Setting the biaxial strain in the (10-10) plane to obtain a given lattice thermal conductivity at 300 K for AlN (wurtzite)

The aim is to find the biaxial strain in the (10-10) plane that brings the lattice thermal conductivity at 300 K of AlN (wurtzite) to 354.7 W/(m K) within 0.6 W/(m K). We calculate this with PBEsol in VASP 6.6.1. We compute this quantity only at -3.6, -2.4, -1.2 and 0 %.

We start at 0 % and obtain 316.9 W/(m K). Because the first run sits at an extreme setting and its value falls short of the target, every remaining candidate lies on one side. The next run uses −1.2 % and yields 338.7 W/(m K). From a linear estimate, the target lies at about −2.1 %. The nearest setting we can use is −2.4 %, and it yields 352.9 W/(m K). We continue in the same direction to −3.6 %, because the last step did not go far enough, and obtain 354.5 W/(m K). This run satisfies the tolerance and completes the search.